Calculations with PBE in VASP were made to find at which biaxial strain in the (100) plane the volume per atom of Rb2S3 (Cmc2_1) would come to 32.5 Å³, with a tolerance of 0.1 Å³. Only the settings -1, -0.5, 0, +0.5 and +1 % were open to calculation.

The search began at 0 %, where the value came out at 32.1 Å³. Because stretching a crystal usually gives it more volume, and the value up to this point was too low, +0.5 % was taken as the next setting. It yielded 32.3 Å³. A straight line through the last two runs reached the target at about +1.00 %. The nearest available setting was +1 %, which gave 32.5 Å³. The result was therefore close enough to the target of 32.5 Å³, and no further runs were made.